We want to know at which strain along [001] under uniaxial stress the density of GaPt3 (Cu3Au type) comes to 17.529 g/cm³, allowing a deviation of 0.010 g/cm³. Calculations with PBE in Quantum ESPRESSO 7.5 give the answer. Keep in mind that the settings are fixed in advance. Only 0, +1.5, +3 and +4.5 % can be used.

We start at 0 %. This gives 17.798 g/cm³. At this point the value is too high. It is known that stretching a crystal usually lowers its density, so the search moves to +3 %. The result there is 17.624 g/cm³.

If we draw a straight line through the last two results, it meets the target at roughly +4.6 %. We use the closest setting, +4.5 %, and obtain 17.525 g/cm³. With this result close enough to 17.529 g/cm³, the search ends after three runs.